To find the shear strain between [1-100] and [11-20] that gives Fe2SnPbO6 (R3) a mean nearest-neighbour distance of 2.0505 Å (within 0.0006 Å), I ran a series of PET-OMat-S calculations in UPET. Of all the settings one might want, only 0, +2.25, +4.5 and +6.75 % can actually be computed.

Starting at 0 %, the calculation gives 2.0522 Å. At an end of the range, the first value was too high. There is nothing further out to try, so the search steps inward to +4.5 %, where the value is 2.0459 Å.

From a straight line through the two most recent results, the target should be at about +1.2 %. The run at +2.25 %, as close as possible to that, gives 2.0493 Å. The search ends without a match. Settings 0 % and +2.25 % are neighbours, and their results bracket 2.0505 Å, yet both fall outside the tolerance. Of the two, +2.25 % comes closest at 2.0493 Å. Interpolating linearly between them puts the target at roughly +1.3 %.